Finding the biaxial strain in its plane that gives WSeS (single layer) a chosen band gap

The question: at which biaxial strain in its plane does the band gap of WSeS (single layer) reach 2.227 eV, within 0.030 eV? Calculations with GFN1-xTB in tblite 0.8.0 answer it. Runs are available only at -1, 0, +1 and +2 %.

At +2 %, the first run yields 1.690 eV.

The first run used an extreme setting. Its value is too low. Only settings on one side remain. The next run uses 0 %. It gives 2.102 eV.

A straight line through the last two runs reaches the target at about -0.6 %. The nearest available setting is -1 %. It gives 2.241 eV.

This meets the target within the tolerance. The search took three runs.